The volume per atom of TeS2 (CdI2 type) depends on the compressive stress along x. Which compressive stress along x gives 22.34 Å³, within 0.03 Å³? PBEsol calculations in the unnamed plane-wave code are used to find out. Runs are available only at -3, -2, 0 and 5 GPa.

Starting at −2 GPa gives 22.28 Å³. That is too low. One run does not show which way to go. A second run is made at −3 GPa. It gives 22.35 Å³. This meets the target of 22.34 Å³. No further runs. Exactly 22.34 Å³ would lie at about −2.86 GPa, interpolated between runs.